For 10 crystals of space group R3m that contain phosphorus, the Debye temperature is calculated with PBEsol in the unnamed plane-wave code, candidate by candidate, until one reaches 323 K within 10 K. Already known for every candidate is the mean atomic mass, listed here:

| candidate | mean atomic mass (u) |
|---|---|
| GaIn6P7 | 69.68 |
| Cu3AgGe4P4S4 | 52.57 |
| Ga5SbAs3P | 72.61 |
| GaBP2 | 35.62 |
| B5SbAs3P | 43.16 |
| AlGa4P5 | 46.07 |
| VWPC | 69.44 |
| Al5SbAs3P | 51.24 |
| In5SbAs3P | 95.16 |
| Al2AsP | 39.96 |

Earlier results for crystals of space group R3m that contain phosphorus show that those with a higher mean atomic mass mostly have a lower Debye temperature. The search uses this to choose the next candidate.

1. First calculated is Al2AsP. Its Debye temperature comes out as 443 K.
2. The result lies above the target. Next is Cu3AgGe4P4S4, whose mean atomic mass of 52.57 u is higher, and the calculation gives 339 K.
3. Too high. The next candidate, VWPC, has a higher mean atomic mass of 69.44 u and gives 494 K.
4. The result for VWPC moved away from the target, against the rule of thumb, so mean atomic mass is not all that counts. The search continues. With the value too high, In5SbAs3P follows, with a higher mean atomic mass of 95.16 u. It yields 230 K.
5. With the value too low, Ga5SbAs3P follows, with a lower mean atomic mass of 72.61 u. It yields 318 K.

That is within the tolerance, which ends the search with this crystal.